The question is at which pressure the volume per atom of AlNi (CsCl type) reaches 12.00 Å³, within 0.01 Å³. It is answered by calculations with MACE-MPA-0 in MACE. At settings other than 0, 1.5, 3 and 4.5 GPa, no runs could be done.

A first run is made at 3 GPa. It gives 11.80 Å³.

The current result is too low, and pressure lowers the volume per atom. This fixes the side on which the next setting is chosen. At 0 GPa the calculation gives 12.00 Å³. The deviation from the target is now within the tolerance, and the search is concluded.